## Adjusting strain along [100] under uniaxial stress to reach a set density for Rb2CaHfSe4 (C2/m)

Calculations with PBEsol in GPAW 26.7.0 are used to find the strain along [100] under uniaxial stress at which the density of Rb2CaHfSe4 (C2/m) equals 5.06 g/cm³ to within 0.01 g/cm³. Runs can only be made at the following settings: 0, +1.2, +2.4 and +3.6 %.

At +1.2 %, the first calculation yields 5.13 g/cm³. Status: the value is too high. It is known that stretching a crystal usually lowers its density. Setting +3.6 % lies on the side this indicates, and its result is 5.07 g/cm³. That meets the target of 5.06 g/cm³ within the set tolerance, so no further runs are needed.